### Screening crystals of three elements for a target Young's modulus

Which of 9 crystals of three elements reaches a Young's modulus of 177.3 GPa, within 10.0 GPa? To answer this, the Young's modulus is computed with PET-MAD-S 1.6+D3(BJ) in UPET for one candidate at a time. As a starting point, the workflow draws on earlier calculations of the mean nearest-neighbour distance, listed here for every candidate.

```
candidate  structure  mean nearest-neighbour distance (Å)
In6As5P         P3m1                                2.607
YSc5N6          P2/m                                2.236
AgSbO3         Fd-3m                                2.089
ZrHfSe4        P-3m1                                2.676
RuAsP         Pmn2_1                                2.338
Ga3In2N5       I-4m2                                1.996
MoSeS            R3m                                2.447
W4TeS7            Cm                                2.429
HfTiCl8           P2                                2.315
```

Earlier results for crystals of three elements indicate that a larger mean nearest-neighbour distance mostly goes with a lower Young's modulus, and the workflow uses this to choose among the candidates.

The first calculation, for MoSeS, yields 87.7 GPa.

This is too low, so the next candidate should have a smaller mean nearest-neighbour distance. The choice is HfTiCl8, whose mean nearest-neighbour distance is 2.315 Å, and it gives 20.4 GPa.

For HfTiCl8 the value moved away from the target, which the rule of thumb did not predict. The mean nearest-neighbour distance therefore does not decide the outcome alone, and the search continues. With the last result too low, AgSbO3 is chosen next for its smaller mean nearest-neighbour distance of 2.089 Å. Its calculation gives 180.4 GPa.

This crystal satisfies the target within the tolerance, which ends the search after three runs.